The question is which of 16 crystals that contain germanium reaches a minimum direct gap of 1.60 eV, with a tolerance of 0.08 eV. LDA calculations in VASP 6.6.1 test one candidate at a time. From earlier calculations, the volume per atom of every candidate is already known.

| candidate | volume per atom (Å³) |
|---|---|
| Zn4Si3GeSb8 (P-4) | 26.8 |
| Si3Ge (R3m) | 20.4 |
| Zr3GeO8 (Pmm2) | 10.7 |
| Si5Ge3 (Cm) | 20.8 |
| ZrGe2SnO6 (P4/mmm) | 13.0 |
| CaGeH2O4 (I-42d) | 9.9 |
| Hg2GeSe4 (I-4) | 25.2 |
| WSiGeO6 (P2) | 15.5 |
| Ge3Te2Se (P-3m1) | 23.8 |
| Zr2TiGeO8 (Pmm2) | 10.2 |
| ZrGe3O8 (P2/m) | 10.0 |
| Si2Ge (Imma) | 20.7 |
| TiGeO4 (Pmn2_1) | 9.7 |
| Zn4Si3GeAs8 (P-4) | 21.1 |
| Si5Ge2SnC4 (R3) | 14.1 |
| Si5Ge (C2/m) | 20.1 |

For crystals that contain germanium, earlier results show that the minimum direct gap is mostly smaller when the volume per atom is larger, so the next candidate is chosen with that in mind. The search starts with Zr3GeO8, which gives 2.17 eV. That lies above the target. Choosing a larger volume per atom leads to Si5Ge2SnC4, at 14.1 Å³, which gives 0.71 eV. The last two results, joined by a straight line, suggest a volume per atom of about 12.0 Å³. Among the remaining crystals, ZrGe2SnO6 at 13.0 Å³ is closest. It gives 1.65 eV. This crystal meets the target within the tolerance, which ends the search.